### Minimum optical phonon frequency of V2Ni (antifluorite) as a function of pressure

The question is: what pressure brings the minimum optical phonon frequency of V2Ni (antifluorite) to 217.8 cm⁻¹, to within 2.0 cm⁻¹? The calculations use PET-OMat-S in UPET. Only the following settings can be used in a run: 0, 3, 6 and 12 GPa.

At 3 GPa, the first run gives 226.9 cm⁻¹. The value is above the target. With only one run we cannot tell which way to move, so we try 0 GPa. The result is 216.6 cm⁻¹. This result is within the tolerance, and the search ends after two runs. Exactly 217.8 cm⁻¹ would lie at about 0.35 GPa, by interpolation between the runs.